Which of the 9 crystals of space group R-3m has a Debye temperature of 295.0 K? A result within 20.0 K is accepted, and the Debye temperature is obtained for each candidate separately from SevenNet-0 calculations in SevenNet.

For all candidates, the mean atomic mass is known in advance. The values are as follows.

| candidate | mean atomic mass (u) |
|---|---|
| Mg2Ni3N | 40 |
| Sc3AlN4 | 27 |
| Au4Ru | 178 |
| Sc3GaN4 | 33 |
| Al4Ni2PtRu | 65 |
| BaZrN2 | 64 |
| TaCrC2 | 64 |
| Sc3InN4 | 38 |
| Nb7Cu6 | 79 |

Among crystals of space group R-3m, a higher mean atomic mass has mostly been found to go with a lower Debye temperature. The choice of candidates is guided accordingly.

The first candidate is Au4Ru, and its Debye temperature is found to be 153.7 K. The value lies below the target. A candidate with a lower mean atomic mass is therefore needed, and Nb7Cu6, with 79 u, is calculated, giving 295.1 K. This crystal is therefore the one sought, and the search is ended.